Selecting among crystals of 5 elements by shear modulus

Among 14 crystals of 5 elements, one with a shear modulus of 32.0 GPa, to within 3.0 GPa, is sought. Each candidate is calculated in turn with SevenNet-0 in SevenNet 0.13.0.

Earlier calculations give the volume per atom for every candidate, as listed below.

```
candidate       structure  volume per atom (Å³)
Hf2Ti2NbC2N3         Imm2                11.040
Y2Sc2ZrHfO10           Cm                14.895
BaSrTiNbO6         P4/mmm                13.408
CsRbPdIBr5           Imm2                36.922
MgSiGeSnN4             P1                12.972
Be2Fe2CoNiSi2       P-4m2                 9.782
Ta2V2Si4AsP3         I4mm                14.577
YAl4Ga2InO12           R3                10.398
TiSi2GeN4O2            P1                13.556
Li2Ta3NbAg2O12         R3                11.989
YAl4Ga4InN10           Pm                10.008
ZrHf2Si4SnO16       P-4m2                11.098
AlGaTeSeS              Cc                28.628
Al4B4Sb2As5P           P1                19.033
```

For crystals of 5 elements, earlier results link the volume per atom to the shear modulus: where the volume per atom is larger, the shear modulus is mostly lower. The choice of candidates follows this. First, Be2Fe2CoNiSi2 is calculated: 48.1 GPa. This is too high, so a crystal with a larger volume per atom is next: BaSrTiNbO6, at 13.408 Å³. It gives 78.8 GPa. BaSrTiNbO6 goes against the rule of thumb and moves away from the target. Other factors than the volume per atom play a part, and the search goes on. With the value too high, the next candidate is AlGaTeSeS, with a larger volume per atom (28.628 Å³). It yields 13.0 GPa. Too low, so the search moves to a smaller volume per atom. Al4B4Sb2As5P, with 19.033 Å³, gives 30.8 GPa. The search ends with this crystal, which meets the target of 32.0 GPa after four runs.